For In4SbAsP2 (P-4m2), the question is which biaxial strain in the (001) plane yields a maximum zone-centre phonon frequency without LO shift of 300.92 cm⁻¹ within 0.60 cm⁻¹. Calculations with PBE+D3(BJ), carried out in CP2K 2026.2, provide the answer. It should be kept in mind that the calculations were restricted to -1.5, -0.75, 0 and +0.75 %.

The search opens with a run at 0 %, which gives 304.90 cm⁻¹. This is too high, and a single run does not show which way to go, so a second run is made at +0.75 %. It gives 300.58 cm⁻¹.

This meets the target of 300.92 cm⁻¹ within the tolerance, which concludes the search after two runs. Interpolated between the runs, the setting for exactly 300.92 cm⁻¹ is about +0.691 %.